**MgNi2P (Pnma): finding the right strain along [001] under uniaxial stress for a target volume per atom**

Here's the question. At what strain along [001] under uniaxial stress does the volume per atom of MgNi2P (Pnma) reach 12.48 Å³, within 0.01 Å³? We answer it with PBEsol calculations in the unnamed code. We can't pick any setting we like. We can run at -1, -0.5, 0, +0.5 and +1 %, and only there.

Let's begin at 0 %. We get 12.45 Å³. So far the value is too low. We know that stretching a crystal usually gives it more volume. So the next setting is +0.5 %. It gives 12.47 Å³. Close enough to 12.48 Å³. We can stop.